Calculations with r2SCAN in VASP 6.6.1 are used to find the biaxial strain in the (001) plane at which the minimum direct gap of SnO2 (rutile) equals 1.985 eV to within 0.020 eV. Only the settings -3, -2, -1 and 0 % were available for the runs.

At 0 %, the first run yields 1.719 eV. Because the opening run already used the outermost setting and came out too low, the search could move in one direction only. The next run used -1 %, with the result 1.825 eV. Moving on in the same direction, the next run is at -3 % and gives 2.045 eV. The last two runs, joined by a straight line, place the target at about -2.5 %. At -2 %, the nearest setting to that, the result is 1.935 eV. Between the neighbouring settings -3 % and -2 %, the results bracket the target of 1.985 eV without either falling inside the tolerance. The search therefore finds no suitable setting. Closest is -2 %, which gives 1.935 eV, and a straight line between the two results meets the target at about -2.5 %.